Here we want to know what biaxial strain in the (001) plane brings the strain normal to the plane of ZnCr2O4 (spinel) to 2.1 %, within a tolerance of 0.3 %. Each step is a calculation with MACE-MPA-0 using MACE. Before you choose, check which settings are available. The calculations exist only for -2.4, -1.2, +1.2 and +2.4 %.

To begin, a run at +1.2 % yields -1.4 %.

So far the value is too low. Since a crystal that is stretched in a plane usually gets thinner across it, the next setting should lie on the side this points to, so we try -2.4 %. It gives 2.6 %.

Now the target is bracketed by the runs at -2.4 % and +1.2 %. We choose -1.2 %, which lies in between, and get 1.3 %.

No setting gives a result within the tolerance. The two neighbours -2.4 % and -1.2 % have results on either side of the target of 2.1 %, and -2.4 % is the closer of them with 2.6 %. A straight line between the two results would meet the target at about -1.9 %.

For reference, here are all the runs from this walkthrough, listed in the order they were carried out.

| strain (%) | normal strain (%) |
|---|---|
| 1.2 | -1.4 |
| -2.4 | 2.6 |
| -1.2 | 1.3 |